At which biaxial strain in the (001) plane does the volume per atom of ZrTiO4 (Pmma) come to 12.50 Å³, within 0.02 Å³? This is determined with r2SCAN in the unnamed plane-wave code. No settings other than -4.5, -3, -1.5 and 0 % were considered in the runs.

Starting at -3 %, a value of 12.61 Å³ is obtained. The result is too high, and stretching a crystal usually gives it more volume. The next setting is therefore -4.5 %, for which 12.50 Å³ is obtained. This result lies within the tolerance, so no further runs are made.